### Biaxial strain in the (001) plane needed for the target density of YZn (CsCl type)

The task is to find the biaxial strain in the (001) plane giving YZn (CsCl type) a density of 5.84 g/cm³, to within 0.01 g/cm³. Runs are done with PBEsol in Quantum ESPRESSO 7.5. The available settings are limited to -2, -1, 0, +1 and +2 %.

We start at 0 % and obtain 5.89 g/cm³. It is known that stretching a crystal usually lowers its density. With the value too high, the next setting is +2 %, and it gives 5.79 g/cm³.

A straight line through the last two runs reaches the target at about +1.0 %. The nearest available setting, +1 %, gives 5.84 g/cm³. This is close enough to the target, and the search ends after three runs.